Finding the share of In replaced by Al that gives ScIn2N3 (Cc) a chosen effective electron mass

For ScIn2N3 (Cc), an effective electron mass of 0.306 mₑ is targeted, with a tolerance of 0.010 mₑ. The share of In replaced by Al is varied, and each setting is calculated with PBE in VASP. The search is restricted to 0, 25, 50, 75 and 100 %, since runs are possible at these settings alone.

The initial setting is 0 %. It gives 0.271 mₑ. The first run was made at an extreme setting. Its result was too low. This left only the settings on one side as candidates. The next choice was 50 %, which gave 0.343 mₑ.

Following a straight line through the two latest results, the target should lie near 24 %. The run is made at 25 % and yields 0.303 mₑ. This value is within the tolerance. The search ends after three runs.